The in-plane stress of BaSnO3 (cubic perovskite) is to be brought to 5.62 GPa, within 0.60 GPa, by choosing the biaxial strain in the (111) plane. Each run is a PBEsol calculation in GPAW. Calculations can only be run at the following settings: -2, -1, +1 and +2 %.

Starting at -2 %, the calculation gives -6.76 GPa.

At present the value is too low. It is known that more stretching needs more tensile stress, so the search moves to +1 %. This gives 3.04 GPa.

A linear estimate from the last two runs puts the target near +1.8 %. We take the closest setting, +2 %, and obtain 5.87 GPa.

This is within the tolerance of the target, so the search ends here.